To find the biaxial strain in the (010) plane at which Li4BrCl3 (C2/m) has a strain normal to the plane of -0.598 %, within 0.100 %, a series of PBE calculations was run in SIESTA 5.4.2. Only the settings -2.4, -1.2, +1.2 and +2.4 % were available for the runs.

A first calculation at +2.4 % returns -1.169 %. At this point the result is too low. It is known that a crystal that is stretched in a plane usually gets thinner across it. This points the search toward +1.2 %, where the value is -0.606 %. This is within the tolerance of the target, so the search ends here.